We seek the biaxial strain in the (001) plane that brings the maximum zone-centre phonon frequency without LO shift of Ge2CO2 (I-4m2) to 772 cm⁻¹, within 1 cm⁻¹, using PBE+D3 calculations in CP2K 2026.2. Restriction: the setting is limited to -0.5, 0, +0.5 and +1 %.

Starting at 0 %: 765 cm⁻¹. Below the target, with no direction known from a single run. Run 2, at +0.5 %: 757 cm⁻¹. The last two runs, joined by a straight line, put the target near -0.44 %. Run at -0.5 %, the closest available: 772 cm⁻¹. This is within the tolerance, and the search ends.